Here the question is which crystal among 12 crystals of four elements reaches a band gap of 3.154 eV, within 0.100 eV. We calculate the band gap candidate by candidate with vdW-DF in SIESTA. The structures entering these calculations come from an earlier relaxation with PBEsol. The following table shows the known mean atomic mass of all candidates.

```
candidate            mean atomic mass (u)
Zn5CdTe5Se (P3m1)                      96
Pd3PtGe2Sn2 (Pm)                      112
Fe4Co2NiPd (P4mm)                      63
SrZrPd2P2 (R3m)                        76
Zn2SiGeN4 (Pc)                         36
NiAg2Au4Pt (P4/mmm)                   157
LaCN2Cl (P2_1/m)                       43
YNbPb2O6 (Amm2)                        69
Al2Ga3InP6 (R3)                        47
Si3GeSn2N8 (Pm)                        36
Sr2ScTaO6 (Amm2)                       50
MgCdGe2P4 (I-4)                        51
```

For crystals of four elements, earlier results suggest that a higher mean atomic mass mostly goes with a smaller band gap. This trend helps us decide which candidate to try next.

We start with Fe4Co2NiPd, whose band gap comes out as 0.000 eV. That falls short of the target, so we move to Zn2SiGeN4, which has a lower mean atomic mass of 36 u. The calculation gives 3.101 eV. This crystal is therefore the one we were looking for, and the search ends here.